**Matching a target band gap within a set of films that contain indium**

Which of 12 films that contain indium has a band gap of 0.664 eV, to within 0.060 eV? To answer this, the band gap is calculated candidate by candidate with PBEsol, using Quantum ESPRESSO 7.5. The following table lists the mean nearest-neighbour distance of each candidate, as known from earlier calculations.

```
candidate	crystal structure	film	mean nearest-neighbour distance (Å)
Sc3In2N5(100)	C2/m	14.0 Å	2.1356
In2AsN(110)	–	9 Å, N at the surface	2.2887
GaIn2N3(11-20)	P3m1	3.4 Å	1.9373
InAs(110)	zinc blende	10.7 Å	2.6231
GaInO3(001)	C2/m	17.7 Å	1.8979
Sc2InN3(100)	P2_1/m	11.1 Å	2.1513
GaInBi2(11-20)	P3m1	6.9 Å	2.7786
In4CuAg(100)	I422	13.5 Å	2.7371
ScGa2InO6(10-10)	P-3m1	5.7 Å	1.9422
AlInO3(10-10)	P6_3/mmc	5.6 Å	1.8942
BaAl2In2(010)	Imm2	7.1 Å	2.9203
AlIn2Sb2N(100)	I-4m2	6.2 Å	2.4179
```

Since earlier results for films that contain indium show a smaller band gap mostly accompanying a larger mean nearest-neighbour distance, this relation serves as a guide in the search. The first candidate is AlInO3(10-10), for which the band gap comes out as 1.588 eV. Because the last result is too high, we move to AlIn2Sb2N(100), whose mean nearest-neighbour distance of 2.4179 Å is larger. The calculation yields 0.000 eV. By a straight line through the last two results, the target lies near a mean nearest-neighbour distance of 2.1989 Å. Sc2InN3(100) comes closest among the rest (2.1513 Å) and gives 0.000 eV. Because the last result is too low, we move to GaInO3(001), whose mean nearest-neighbour distance of 1.8979 Å is smaller. The calculation yields 0.629 eV. Since the value falls inside the tolerance, the search ends here with this crystal as the one sought.